BeSe (zinc blende): share of Se replaced by S for a specified lattice parameter a

The share of Se replaced by S that brings the lattice parameter a of BeSe (zinc blende) to 4.91 Å ± 0.01 Å is sought, using PBEsol in Quantum ESPRESSO 7.5. Only the following settings are available for runs: 0, 25, 50, 75 and 100 %.

At 50 %, the result is 4.98 Å. Above target, direction unknown. Next run at 75 %: 4.91 Å. That meets the target within the tolerance. The search stops here after two runs.